The biaxial strain in the (001) plane is sought at which the volume per atom of Mo5Ge3 (I4/mcm) reaches 15.44 Å³, within 0.03 Å³. This is answered by calculations with PBE in the unnamed code. Available settings: -1.6, -0.8, 0, +0.8 and +1.6 %. No other settings can be run.

At 0 %, a first value of 15.27 Å³ is obtained. +0.8 % is chosen next. The reason is that the current value is too low and stretching a crystal usually gives it more volume. The run at +0.8 % gives 15.42 Å³. The tolerance is met, so no further runs are needed.